Which of 9 crystals of space group I4_1/a has a Debye temperature of 237 K, within 10 K? We answer this by calculating one candidate at a time with MACE-MPA-0 in MACE.

The following table gives the known mean atomic mass of the candidates.

```
candidate  mean atomic mass (u)
BaTeO4                     54.8
Au2PbO4                    95.0
SrWS4                      66.6
CeAsO4                     46.5
NbAlO4                     30.6
NbO2                       41.6
In4Au                     131.2
K2Si2O5                    23.8
ScAsO4                     30.6
```

The choice is guided by earlier results for crystals of space group I4_1/a. In those, crystals with a higher mean atomic mass mostly show a lower Debye temperature.

1. Run 1: CeAsO4, which gives 386 K.
2. The result is above the target. We therefore choose a candidate with a higher mean atomic mass, namely Au2PbO4 (95.0 u), and obtain 236 K.

This value matches the target of 237 K, so the crystal is the one sought, and we stop here.